Using PBE in GPAW, I search for the biaxial strain in the (0001) plane at which the Fermi velocity of Hg2AsF (P-6m2) equals 6.068 ×10⁵ m/s, within 0.020 ×10⁵ m/s. For this question, I am limited to -1.5, -0.75, 0, +0.75 and +1.5 %.

I begin at 0 %, which gives 5.957 ×10⁵ m/s. This falls short of the target. To learn which way the value moves, I need a second run, and at -1.5 % I get 6.208 ×10⁵ m/s. The linear estimate from the last two runs puts the target at about -0.66 %. The nearest setting I can use is -0.75 %, and there I get 6.073 ×10⁵ m/s. With this I have reached 6.068 ×10⁵ m/s within the tolerance, after three runs in all.